We search 12 crystals that contain carbon for one with a formation energy of 0.55 eV/atom, within 0.05 eV/atom, computing candidates one by one with LDA in GPAW.

For each candidate, the volume per atom from earlier calculations is as follows.

| candidate | volume per atom (Å³) |
|---|---|
| Si2GeC (Pmn2_1) | 14.478 |
| TaMoCN (Pmm2) | 10.197 |
| Ta2GeSnC2 (P3m1) | 16.371 |
| TaV5Si2C4 (P-3m1) | 10.531 |
| VMnC2 (P-6m2) | 8.065 |
| Si7SnC8 (F-43m) | 10.799 |
| Si4GeC (C222_1) | 16.078 |
| TaNbCrC3 (P3m1) | 9.904 |
| GeSn2C (Pmn2_1) | 20.683 |
| Zr2TaC3 (I4/mmm) | 11.792 |
| NbC (WC type) | 11.071 |
| HfNb3CN3 (Pm-3m) | 10.581 |

Guiding the search is a trend seen earlier in crystals that contain carbon, whose members with a larger volume per atom mostly show a higher formation energy. The first candidate is Si7SnC8, with a formation energy of −0.07 eV/atom. With the result too low, we turn to Si2GeC, which has a larger volume per atom (14.478 Å³). Result: 0.16 eV/atom. Below target, so we choose a larger volume per atom. Ta2GeSnC2 (16.371 Å³) gives 0.39 eV/atom. The value lies below the target. Next is GeSn2C, whose volume per atom of 20.683 Å³ is larger, and it gives 0.55 eV/atom. The search is therefore over: this crystal meets 0.55 eV/atom.